### Tuning the volume per atom of MnN (I4/mmm): a search over biaxial strain in the (001) plane

Runs with PET-OMat-S in UPET are used to determine the biaxial strain in the (001) plane at which MnN (I4/mmm) has a volume per atom of 8.264 Å³, within 0.020 Å³. Runs can be carried out at -1, 0, +1 and +2 %, and nowhere in between.

The search begins at 0 %, which gives 8.385 Å³. At this stage the result is too high. It is known that stretching a crystal usually gives it more volume, so the search moved to -1 %, which gave 8.251 Å³. The result is within the tolerance, and no further runs are needed.